### Finding the strain along [0001] under uniaxial stress at which SiC (P3m1) reaches a set uniaxial stress

This search looks for the strain along [0001] under uniaxial stress that gives SiC (P3m1) a uniaxial stress of -5.9 GPa, within 0.7 GPa. All runs use Vashishta in LAMMPS 22 Jul 2025. The available settings are -2, -1, +1 and +2 %. No others can be run.

Run 1, at -1 %: -3.1 GPa. Current value: too high. Since more stretching needs more tensile stress, the search moves toward -2 %. The run at -2 % gives -6.2 GPa. The value is within the tolerance. The target was -5.9 GPa. Runs made: two runs. An interpolated estimate for exactly -5.9 GPa: about -1.90 %.